Point defects in crystals that contain selenium screened for a target change in volume per atom

This search covers 9 point defects in crystals that contain selenium. The goal is a change in volume per atom of -1.6 %, within 0.1 %. Candidates are calculated one at a time with PBE+D3(BJ) in the unnamed code.

Earlier calculations give the distance to the site's neighbours of every candidate. These values are listed below.

```
candidate   crystal structure                      defect  mean distance to neighbours (Å)
Hf2TeSe2S                P3m1                     12.5% I                            2.917
Se                     P3_221                    1.85% Sb                            2.646
Zr2Hf3Se10              P-3m1  Te-doped, cell of 45 atoms                            2.870
WSeS                     P3m1  As-doped, cell of 48 atoms                            2.542
TaMoSeS3                 P3m1  As-doped, cell of 24 atoms                            2.609
GeSeS                   P-3m1                    12.5% In                            2.665
ZrSeS                    C2/m                     12.5% N                            2.064
GaInTeSe                  R3m   I-doped, cell of 28 atoms                            2.847
HfSeS                   P-3m1  As-doped, cell of 48 atoms                            2.658
```

For point defects in crystals that contain selenium, earlier results link two properties. A larger distance to the site's neighbours mostly comes with a larger change in volume per atom. We pick candidates with this in mind.

As-doped TaMoSeS3 is calculated first. Its change in volume per atom is 0.2 %. This is too high. So we pick a crystal with a smaller distance to the site's neighbours: ZrSeS with 12.5% N, with 2.064 Å. It gives -1.9 %. Too low. We move to a larger distance to the site's neighbours and choose As-doped WSeS (2.542 Å). The result is 0.0 %. The search ends here without a match. Based on the results so far and the rule that guided the search, the wanted crystal should have a distance to the site's neighbours between 2.064 Å and 2.542 Å. None of the untried candidates has a distance to the site's neighbours in that range. The closest result was that of ZrSeS with 12.5% N, with -1.9 %. The search took three runs in total.